## Selecting a crystal by minimum optical phonon frequency from a set of crystals of space group Imm2

We want to find, among 13 crystals of space group Imm2, a crystal with a minimum optical phonon frequency of 33.10 cm⁻¹, allowing 2.00 cm⁻¹ either way. The minimum optical phonon frequency is calculated one candidate after another with Stillinger-Weber in LAMMPS. For each candidate, the bulk modulus has been calculated before, and we gather these values in the table below.

| candidate | bulk modulus (GPa) |
|---|---|
| CdHg4Te5 | 42.37 |
| Cd2HgTe2S | 48.06 |
| ZnCd4S5 | 63.08 |
| ZnCd4Te3Se2 | 48.26 |
| Cd3Te2Se | 45.91 |
| Hg3TeSeS | 51.17 |
| Zn5TeSe3S | 77.10 |
| Hg7Se6S | 53.69 |
| Zn3TeSe2 | 74.61 |
| Zn3Te2Se | 69.13 |
| Zn3TeSeS | 86.34 |
| Cd3TeSeS | 50.36 |
| ZnCdHgTe3 | 45.79 |

For crystals of space group Imm2, earlier results indicate that bulk modulus and minimum optical phonon frequency mostly rise together: those with a higher bulk modulus tend to have a higher minimum optical phonon frequency. We let this steer the search. For ZnCdHgTe3, our first candidate, the result is 48.47 cm⁻¹. Since the result is too high, we choose CdHg4Te5, whose bulk modulus of 42.37 GPa is lower. The calculation gives 33.14 cm⁻¹. This is the crystal we were looking for, and it took two runs to find it.